### Crystals that contain aluminium screened for a given bulk modulus

We searched 9 crystals that contain aluminium for one with a bulk modulus of 197.18 GPa, within 5.00 GPa, calculating the bulk modulus of each candidate in turn with PBE in the unnamed code. The table below gives the formation energy for each candidate, taken from calculations made earlier.

```
candidate	formation energy (eV/atom)
AlGa3Co4 (Im-3m)	-0.340
Al3GaIn2As6 (P3m1)	-0.348
Al3CuPt (P3m1)	-0.602
YAlInN3 (P3m1)	-0.673
Sr4AlSbO8 (C2/m)	-2.564
AlGa5N6 (Cm)	-0.596
AlIn2As2P (Imm2)	-0.323
LuAl3O6 (R3)	-3.035
YAlO3 (cubic perovskite)	-3.167
```

We used a trend seen in earlier results for crystals that contain aluminium: a higher formation energy mostly went with a lower bulk modulus.

1. The calculation for the first candidate, AlGa5N6, gave 176.10 GPa.
2. Since the value was too low, the next candidate had a lower formation energy. This was Al3CuPt, with a formation energy of -0.602 eV/atom, and it gave 124.24 GPa.
3. With Al3CuPt, the result moved away from the target although the rule of thumb suggested otherwise, so the formation energy was not the only factor at work. The search continued. Since the value was too low, the next candidate had a lower formation energy. This was Sr4AlSbO8, with a formation energy of -2.564 eV/atom, and it gave 111.95 GPa.
4. Against expectation from the rule of thumb, the value for Sr4AlSbO8 moved away from the target, so other factors besides formation energy played a part. The search was continued. With the result too low, we chose YAlO3, whose formation energy of -3.167 eV/atom was lower. Its calculation gave 199.72 GPa.

With this result close enough to 197.18 GPa, the search among the crystals was complete.